### Finding the thickness of a film with (11-20) faces that gives AlH3 (R-3c) a chosen band gap

This section searches for the thickness of a film with (11-20) faces that gives AlH3 (R-3c) a band gap of 3.0 eV, within 0.1 eV, using PBE+D3 in GPAW 26.7.0. Before these calculations, the structures had been relaxed with PBE. Calculations are available only at the following settings: 4.5, 6.7, 9 and 11.2 Å.

The search begins with a run at 6.7 Å, which gives 2.3 eV. The value is too low. With only one run we cannot tell the direction, so we try 11.2 Å next and get 1.7 eV. Since the last step went the wrong way, we switch to 4.5 Å and get 3.0 eV. The result is within the tolerance, which ends the search.